Which of these 9 crystals that contain bismuth has a Young's modulus of 38.0 GPa, within 0.8 GPa? We calculate the Young's modulus one candidate at a time, using PW91 in SIESTA. From earlier calculations, the volume per atom of every candidate is known. It is listed below.

\begin{tabular}{lr}
\hline
candidate & volume per atom (Å³) \\
\hline
AlInBi2 (Amm2) & 29.1 \\
NaBiTe2 (R-3m) & 33.7 \\
Li3Bi (Fm-3m) & 19.3 \\
LiBiTe2 (R-3m) & 30.0 \\
TlBiTe2 (R-3m) & 36.2 \\
KMgBi (P4/nmm) & 34.5 \\
TaNbBi2 (Imm2) & 23.7 \\
AlIn3BiAs3 (Amm2) & 30.7 \\
KBiTe2 (R-3m) & 37.8 \\
\hline
\end{tabular}

In earlier results for crystals that contain bismuth, volume per atom and Young's modulus mostly move in opposite directions. A larger volume per atom points to a lower Young's modulus. The next candidate is picked on that basis.

1. We start with NaBiTe2. Result: 43.0 GPa.
2. Too high, so we look for a larger volume per atom. TlBiTe2 has 36.2 Å³. It gives 44.0 GPa.
3. For TlBiTe2 the result moved away from the target. The volume per atom is a rough guide only. We continue. Since the result was too high, the search moved to KBiTe2, a crystal with a larger volume per atom of 37.8 Å³. Its value was 37.9 GPa.

This is the crystal in question, and the search is done.